The task is to find the pressure at which the density of Al3Ga3WO12 (R3) reaches 6.15 g/cm³, to within 0.01 g/cm³. Calculations with PET-OMat-S+D3(BJ) in UPET 0.3.1 are used to answer it. The settings that can be calculated are 0, 3, 6 and 9 GPa. Values in between cannot be run.

A first calculation at 3 GPa yields 6.07 g/cm³. Because pressure raises the density, a value that is too low points towards 9 GPa. That setting is run next and yields 6.23 g/cm³. On a linear estimate the target lies at roughly 6.0 GPa, so the next run was at 6 GPa. It gives 6.15 g/cm³. This is within tolerance of the target, so the search ends after three runs.